To find the strain along [0001] under uniaxial stress at which NaLiTa2O6 (R3) attains a density of 6.909 g/cm³, within 0.005 g/cm³, we performed a series of PBE calculations with VASP. Since runs are possible only at -1.5, -0.75, 0, +0.75 and +1.5 %, the answer is restricted to these values.

The first calculation, at 0 %, gives 6.931 g/cm³.

It is known that stretching a crystal usually lowers its density. As the current result was too high, this pointed to +1.5 % as the next setting, and the run there gave 6.881 g/cm³.

A straight line through the last two results reaches the target at about +0.66 %. The nearest available setting is +0.75 %, which gives 6.906 g/cm³.

This value lies within the tolerance, so the search was complete after three runs.

The table below lists all of the runs described above in the order in which they were performed.

| strain (%) | density (g/cm³) |
|---|---|
| 0 | 6.931 |
| 1.5 | 6.881 |
| 0.75 | 6.906 |